Question: which biaxial strain in the (010) plane brings the volume per atom of HfGe2SnO8 (Cmm2) to 10.41 Å³, within 0.04 Å³? We use PBEsol calculations in VASP to find out. The available settings are -2.4, -1.2, 0, +1.2 and +2.4 %. No other values can be used.

The search starts at 0 %, with a result of 10.84 Å³. So far the result is too high. We use a known fact here: stretching a crystal usually gives it more volume. This points to -1.2 %, which gives 10.62 Å³. A straight line through the last two runs reaches the target at about -2.3 %. The nearest available setting is -2.4 %. It gives 10.41 Å³. This is close enough to 10.41 Å³. We stop after three runs.